Finding the biaxial strain in the (0001) plane that gives Zr3Ge3N8 (R3) a target in-plane stress

For Zr3Ge3N8 (R3), we look for the biaxial strain in the (0001) plane giving an in-plane stress of -2.409 GPa, accepting results within 0.400 GPa. The calculations use r2SCAN in VASP. Runs are possible at -2, -1, +1 and +2 % and at no other setting.

A first calculation at +1 % returns 1.655 GPa. At this point the result is too high. It is known that more stretching needs more tensile stress, so the search moves to -2 %, obtaining -5.138 GPa.

Drawing a straight line through the two most recent points suggests about -0.8 %. The closest setting that can be used is -1 %, yielding -2.246 GPa. This lies within the tolerance, so the search ends.

For reference, the runs are tabulated below in the sequence in which they were made.

| strain (%) | in-plane stress (GPa) |
|---|---|
| 1 | 1.655 |
| -2 | -5.138 |
| -1 | -2.246 |